# How biaxial strain in the (001) plane controls the volume per atom of YMn2O4 (C2/c)

Goal of this search: a volume per atom of 13.22 Å³ for YMn2O4 (C2/c), with a tolerance of 0.02 Å³. The setting varied is biaxial strain in the (001) plane. Calculations use PBE in VASP 6.6.1. For this search, the available settings are -1, 0, +1 and +2 %. Values in between cannot be calculated.

At 0 %, the first run gives 13.15 Å³. Our value is too low. Because stretching a crystal usually gives it more volume, the search moves toward +1 %. That run gives 13.26 Å³. At this point the search stops. Neither 0 % nor +1 % is within the tolerance, although 13.22 Å³ lies between their results. The two are neighbours. Closest is +1 %, with 13.26 Å³. Interpolating linearly gives about +0.6 % for the target.